# Setting the lattice parameter a of TiSiO4 (Cmmm) with the share of O replaced by F: a worked example

Which share of O replaced by F gives TiSiO4 (Cmmm) a lattice parameter a of 6.2606 Å? We accept any result within 0.0050 Å. To find out, we run PBE calculations in GPAW. Only the following settings can be chosen for a run: 0, 6.25, 12.5 and 25 %.

At 25 %, the first calculation yields 6.2103 Å. A result that is too low at the outermost setting leaves only one direction open. The subsequent run therefore used 12.5 %, for which the value was 6.2347 Å.

The last step went the right way. It did not go far enough. So we continue to 6.25 %, which gives 6.2586 Å. This value lies within the tolerance. The search ends after three runs.